### Finding the share of Mg replaced by Zn at which MgGeTe3 (Pm) reaches a target formation energy

In this exercise, we look for the share of Mg replaced by Zn at which MgGeTe3 (Pm) has a formation energy of −0.22 eV/atom, to within 0.01 eV/atom. The calculations use PET-OMAD-S in UPET. Keep in mind that runs exist for 0, 25, 50, 75 and 100 % only.

The first run, at 0 %, gives −0.28 eV/atom.

With 25 %, the next run gives −0.22 eV/atom. This is the only direction left, because the first run used the last setting at one end of the range and its value was too low.

That meets the target of −0.22 eV/atom within the tolerance, and the search ends.